# Finding the pressure that gives CaSi (Cmcm) a chosen maximum zone-centre phonon frequency without LO shift

The question here is at which pressure the maximum zone-centre phonon frequency without LO shift of CaSi (Cmcm) reaches 404.02 cm⁻¹, within 3.00 cm⁻¹. We answer it with calculations using PET-OMat-S in UPET. Results can be looked up for the settings 0, 2, 4, 6 and 8 GPa, but not for any intermediate setting.

We start at 4 GPa, which gives 410.42 cm⁻¹. The result is above the target. A single run does not tell us the direction, so a second one follows at 0 GPa, giving 377.33 cm⁻¹. With the target somewhere between the results at 0 GPa and 4 GPa, the next run goes to 2 GPa and gives 394.09 cm⁻¹. The search ends without a match. Between 2 GPa and 4 GPa the result crosses 404.02 cm⁻¹, yet both miss the tolerance. 4 GPa comes closest, giving 410.42 cm⁻¹. By linear interpolation, the target would be reached near 3.2 GPa.

Here are all the runs from this section, in the order they were made.

| pressure (GPa) | max. phonon at Γ, no LO shift (cm⁻¹) |
|---|---|
| 4 | 410.42 |
| 0 | 377.33 |
| 2 | 394.09 |